Matching a required lattice parameter a of Ba2TiNbO6 (P4/mmm) through the pressure

The question was at which pressure Ba2TiNbO6 (P4/mmm) would have a lattice parameter a of 4.0246 Å, to within 0.0030 Å. Calculations with AM05 in SIESTA were used to answer it. The only settings at which runs could be carried out were 0, 2.5, 5, 7.5 and 10 GPa.

At 0 GPa, the first calculation gave 4.0420 Å.

At this point the value was too high. From physics, pressure usually shortens the lattice parameters. Following this, 2.5 GPa was run next and gave 4.0237 Å.

This was within the tolerance of the target, so the search ended.

By interpolating between the runs, I estimated that exactly 4.0246 Å would be reached at about 2.38 GPa.